The aim is to find the biaxial strain in the (001) plane at which B2SbAs (P-4m2) has a mean nearest-neighbour distance of 2.1271 Å, to within 0.0020 Å. Calculations use PBEsol in Quantum ESPRESSO 7.5. Only the settings -2.25, -1.5, -0.75 and 0 % can be computed, and the search is restricted to them.

At 0 %, the first result is 2.1404 Å. So far the result is too high. It is known that stretching a crystal usually moves its atoms apart. This points to -1.5 % as the next setting, which yields 2.1238 Å. With the target bracketed by -1.5 % and 0 %, we choose -0.75 % in between and obtain 2.1321 Å. Neither -1.5 % nor -0.75 % meets the tolerance, although the target of 2.1271 Å lies between their results and the two settings are neighbours. The closest result is 2.1238 Å, from -1.5 %. Drawing a straight line between both results gives about -1.20 % for the target.